The question was at which biaxial strain in the (0001) plane the density of states near the Fermi level of TiCoSi (P-62m) reaches 0.575 states/eV per atom, to within 0.008 states/eV per atom. I've tried to answer it with PBE calculations in VASP 6.6.1. These calculations start from structures relaxed earlier with PBEsol. The set-up only allows runs at -4.5, -3, -1.5 and 0 %, so I can't check any intermediate values.

The first run, at -3 %, gave 0.592 states/eV per atom. Since the result is above the target and one run says nothing about the direction, I ran a second calculation at -1.5 %, which came to 0.648 states/eV per atom. The value moved away from the target, so I went back the other way to -4.5 % and got 0.552 states/eV per atom. None of the available settings gets within the tolerance. The target of 0.575 states/eV per atom sits between the results for -4.5 % and -3 %, adjacent settings, and the better of them is -3 % with 0.592 states/eV per atom. A linear interpolation suggests the target would be reached at about -3.6 %.

The table below gathers all of those runs, in the order they were made.

| strain (%) | DOS within 0.2 eV of the Fermi level (states/eV per atom) |
|---|---|
| -3 | 0.592 |
| -1.5 | 0.648 |
| -4.5 | 0.552 |